Tuning of the band gap of NaCdSb (Pnma) by biaxial strain in the (100) plane

The biaxial strain in the (100) plane at which the band gap of NaCdSb (Pnma) reaches 0.40 eV within 0.02 eV is sought. It is determined by HSE06 calculations with VASP. Structures relaxed beforehand with r2SCAN were used. Runs are restricted to -2.4, -1.2, 0, +1.2 and +2.4 %, and no other settings can be used.

The calculation at 0 % yields 0.66 eV. Since the result is too high and one run does not show the direction, -1.2 % is tried next. The result is 0.79 eV. The linear estimate based on the last two runs is +2.4 %. Taking the nearest available setting, +2.4 %, yields 0.41 eV. The target of 0.40 eV is thus met within the tolerance, and the search is concluded after three runs.